For KZrCuS3 (Cmcm), the biaxial strain in the (100) plane is varied until the minimum direct gap reaches 0.52 eV within 0.01 eV. Each run is a PBE calculation in Quantum ESPRESSO. At present, the runs are limited to -1, 0, +1 and +2 %.

At 0 %, the starting run gives 0.63 eV.

The value is above the target. With only one run, the direction is not yet known, so +2 % is tried next and gives 0.52 eV.

With the target of 0.52 eV met within the tolerance, the search ends.